Matching a chosen density within crystals of space group Fm-3m that contain oxygen

This search goes through 11 crystals of space group Fm-3m that contain oxygen one at a time, calculating the density with PET-MAD-S 1.6 in UPET, until one reaches 7.545 g/cm³ within 0.090 g/cm³. The mean atomic mass is available for all the candidates, as follows.

```
candidate  mean atomic mass (u)
Ba3WO6                       69
BaTi2PbO6                    54
CaMoPb2O6                    65
BaSrTi2O6                    42
Ba2LaTaO6                    69
Sr3WO6                       54
Sr2NbAlO6                    39
Ca3WO6                       40
Ca2ZrTiO6                    32
NaLaZr2O6                    44
TaAlGe2O6                    45
```

Previous results suggest that, for crystals of space group Fm-3m that contain oxygen, the density is mostly higher where the mean atomic mass is higher. Candidates are picked with this in mind.

We begin with BaSrTi2O6. Its density is calculated as 5.602 g/cm³. Since that is too low, CaMoPb2O6 is run next for its higher mean atomic mass (65 u). It gives 7.574 g/cm³. This is the crystal we were looking for, so the search stops here.